# Searching films with (0001) faces for a chosen work function

We search 10 films with (0001) faces for a work function of 5.29 eV, within 0.05 eV, calculating one candidate at a time with LDA in GPAW 26.7.0.

Earlier calculations give the mean nearest-neighbour distance of each candidate:

```
candidate     crystal structure                     film  mean nearest-neighbour distance (Å)
NiPd(0001)                    –   8 Å, Pd at the surface                                 2.41
LiSc(0001)                    –  10 Å, Sc at the surface                                 3.05
LiAu(0001)                    –  10 Å, Au at the surface                                 2.55
LiAg(0001)                    –  10 Å, Ag at the surface                                 2.63
NiCu(0001)                    –   8 Å, Cu at the surface                                 2.42
FeNi(0001)                    –   8 Å, Fe at the surface                                 2.41
Mn3Ga(0001)            P6_3/mmc                    4.0 Å                                 2.33
Ni(0001)                      –   8 Å, Ni at the surface                                 2.41
In3Ni2(0001)              P-3m1                   15.7 Å                                 2.59
Te(0001)                 P3_121                   15.9 Å                                 2.82
```

Among films with (0001) faces, a larger mean nearest-neighbour distance mostly goes with a smaller work function, according to earlier results. This guides our next pick.

First we calculate LiAg(0001), which gives a work function of 4.35 eV. That is too low, so we turn to a crystal with a smaller mean nearest-neighbour distance: NiPd(0001), with 2.41 Å. It gives 5.54 eV. Linear estimate: a mean nearest-neighbour distance of about 2.46 Å. Among the remaining crystals, NiCu(0001) (2.42 Å) comes nearest, and its result is 5.32 eV. The result lies within the tolerance of the target, which makes this the crystal we seek.